Calculations with MACE-MPA-0 in MACE were used to find the share of Mo replaced by Ag that brings the lattice parameter c of MoP2 (Cmc2_1) to 5.0942 Å within 0.0060 Å. Calculations are available only at 0, 8.33, 12.5 and 25 %.

A first run was made at 8.33 %. It gives 5.0702 Å. Since the result falls short of the target and one run does not indicate the direction, a second calculation was made at 0 %. It yields 5.0450 Å.

A straight line through the last two runs reaches the target at about 16.3 %. The nearest available setting is 12.5 %, which gives 5.0935 Å. This meets the target within the tolerance, so the search terminates.